### Tuning the density of states near the Fermi level of LaNi5 (P6/mmm) by biaxial strain in the (0001) plane

The task is to find the biaxial strain in the (0001) plane that brings the density of states near the Fermi level of LaNi5 (P6/mmm) to 1.018 states/eV per atom within 0.004 states/eV per atom. To this end, calculations were performed with PBEsol in Quantum ESPRESSO. It should be noted that results can be obtained only at -1.6, -0.8, 0, +0.8 and +1.6 %.

The initial run was made at 0 % and produced 0.989 states/eV per atom. To determine the direction of change, given that the value is too low, a second run was made at +0.8 %. It produced 1.016 states/eV per atom. This lies within the tolerance of the target, and the search is concluded after two runs.